The question here is at which biaxial strain in the (001) plane the in-plane stress of WMoO6 (Fm-3m) reaches −17.625 GPa, within 2.000 GPa. We answer it with PET-OMAD-S calculations in UPET 0.3.1. For this question the available settings are -2.4, -1.2, +1.2 and +2.4 %. Intermediate values cannot be run.

At −1.2 %, the first calculation gives −7.983 GPa. The result so far is too high, and more stretching needs more tensile stress. On that basis the search continues with −2.4 %, which returns −17.201 GPa. This is within the tolerance, so the search ends here.